Biaxial strain in the (001) plane as a control parameter for the volume per atom of Al3Cu2Ag (Fmm2)

This section describes a search for the biaxial strain in the (001) plane that brings the volume per atom of Al3Cu2Ag (Fmm2) to 15.33 Å³, with a tolerance of 0.02 Å³. All runs use PET-OMat-S in UPET 0.3.1. Runs are possible at the following settings only: -0.8, 0, +0.8 and +1.6 %.

At -0.8 %, a value of 15.09 Å³ is obtained in the first run.

The next setting is +0.8 %, since the value so far is too low and stretching a crystal usually gives it more volume. The run with +0.8 % returns 15.34 Å³. The search therefore ends, the target of 15.33 Å³ having been reached within the tolerance after two runs.